Using VASP with rev-vdW-DF2, we search for the strain along [100] under uniaxial stress that brings the uniaxial stress of Zr2TiMoS8 (P2/m) to 2.658 GPa within 0.300 GPa. Runs can be carried out only at -2, -1, +1 and +2 %, with no intermediate settings.

We start at -1 % and obtain -1.381 GPa. +1 % is chosen next because the value is too low and more stretching needs more tensile stress. This run gives 1.334 GPa.

The last two results, joined by a straight line, meet the target at roughly +2.0 %. At +2 %, the nearest setting, the calculation yields 2.619 GPa. This value falls inside the tolerance, which concludes the search.